To identify the strain along [010] under uniaxial stress giving a volume per atom of 14.52 Å³ (tolerance 0.01 Å³) for ZrTaWSi6 (P2), we performed PET-MAD-S 1.6 calculations in UPET at several settings. Runs are available at -1.5, -0.75, 0, +0.75 and +1.5 % and at no other settings.

A calculation at −1.5 % gives a value of 14.43 Å³. The current value is too low. As stretching a crystal usually gives it more volume, the appropriate next setting is −0.75 %, and this yields 14.49 Å³.

The last step went in the right direction but not far enough, so the next run was made further on, at +0.75 %. It gives 14.63 Å³. The results at −0.75 % and +0.75 % enclose the target. A run at the intermediate setting 0 % gives 14.56 Å³. Neither −0.75 % nor 0 %, which are neighbours among the available settings, gives a result within the tolerance, although the target of 14.52 Å³ lies between the two. The closer is −0.75 %, at 14.49 Å³. A straight-line estimate between the two results places the target at approximately −0.43 %.

For completeness, the calculations are collected in the following table in chronological order.

| strain (%) | volume per atom (Å³) |
|---|---|
| −1.5 | 14.43 |
| −0.75 | 14.49 |
| 0.75 | 14.63 |
| 0 | 14.56 |